For HC5SIO (P2_1/c) I look for the pressure at which the lattice parameter a comes to 3.7793 Å, within 0.0300 Å, using rVV10 calculations in the unnamed plane-wave code. Keep in mind that the only settings I am able to compute are 0, 1.5, 3, 4.5 and 6 GPa.

I begin at 0 GPa, which gives 4.1179 Å. The value so far is too high. Since pressure usually shortens the lattice parameters, I move to 1.5 GPa, which gives 3.9082 Å.

If the value changed linearly, the target would be reached at about 2.4 GPa. The closest available setting is 3 GPa. It gives 3.7808 Å. That meets the target 3.7793 Å within the tolerance, and I stop.